The question was at which strain along [111] under uniaxial stress the density of KTaO3 (cubic perovskite) came to 6.84 g/cm³, within 0.01 g/cm³. This was answered by PBE calculations in SIESTA. Settings available for the runs: -4.5, -3, -1.5 and 0 %. Nothing in between could be run.

The first run, at -1.5 %, gave 6.89 g/cm³. Result too high. Because stretching a crystal usually lowers its density, the search moved to 0 %, which returned 6.84 g/cm³. That met the target within the tolerance. The search was closed after two runs.